# Picking a candidate from crystals of two elements with a given elastic constant C11

We have 12 crystals of two elements and want the one whose elastic constant C11 is 66.8 GPa, give or take 9.0 GPa. Each candidate is calculated separately with MACE-MPA-0 in MACE 0.3.16.

The mean nearest-neighbour distance of every candidate is available from previous calculations, listed below.

| candidate | structure | mean nearest-neighbour distance (Å) |
|---|---|---|
| GaN | rock salt | 2.1322 |
| FeAu4 | R-3m | 2.7933 |
| SrCa3 | Cu3Au type | 4.0054 |
| CoAg3 | R-3m | 2.7789 |
| CdTe | wurtzite | 2.8799 |
| WSn2 | P6_422 | 2.9020 |
| Ru7Si4 | P-6m2 | 2.4171 |
| GdPt3 | Cu3Au type | 2.9426 |
| La3Al | Cu3Au type | 3.5229 |
| PtBi | NiAs type | 2.8513 |
| Al5Co | R-3c | 2.7119 |
| LaSn3 | Cu3Au type | 3.3943 |

Among crystals of two elements, a larger mean nearest-neighbour distance has mostly gone together with a lower elastic constant C11 in earlier results, and we can use that to pick candidates.

I started with GdPt3, which gives 250.6 GPa.

That is too high, so the next candidate should have a larger mean nearest-neighbour distance: SrCa3, with 4.0054 Å. It gives 18.3 GPa.

Too low. A smaller mean nearest-neighbour distance should help, so La3Al is next, with a mean nearest-neighbour distance of 3.5229 Å, and it gives 61.8 GPa.

So this crystal is the one, found after three runs.